**Selecting from crystals that contain lanthanum by effective hole mass**

Which of 10 crystals that contain lanthanum has an effective hole mass of 0.37 mₑ, to within 0.05 mₑ? We calculate the effective hole mass with PBEsol in Quantum ESPRESSO, one candidate at a time.

We already have the band gap for each candidate from previous calculations:

\begin{tabular}{lr}
\hline
candidate & band gap (eV) \\
\hline
K3LaY2Te6 (C2/m) & 1.24 \\
La2MgTiO6 (R-3) & 3.28 \\
CaLaTiAlO6 (F-43m) & 2.91 \\
LaTa3Pb3O12 (R3m) & 2.98 \\
La2Si2O7 (P2\_1/m) & 4.95 \\
LaYAl2S6 (R32) & 1.33 \\
BaLaAlO4 (I4mm) & 2.69 \\
LaScNb2O8 (I-4) & 3.48 \\
LaIO (P4/nmm) & 3.26 \\
La2Ti2O7 (Fd-3m) & 2.90 \\
\hline
\end{tabular}

In earlier results for crystals that contain lanthanum, candidates with a larger band gap have mostly had a larger effective hole mass, which points the search in a useful direction.

The search begins with LaTa3Pb3O12, which gives 0.86 mₑ. The result lies above the target. We therefore move to LaYAl2S6, with a smaller band gap of 1.33 eV, and obtain 0.45 mₑ. Too high. The next candidate, K3LaY2Te6, has a smaller band gap (1.24 eV) and gives 0.36 mₑ. The search is therefore over: this crystal meets the requirement.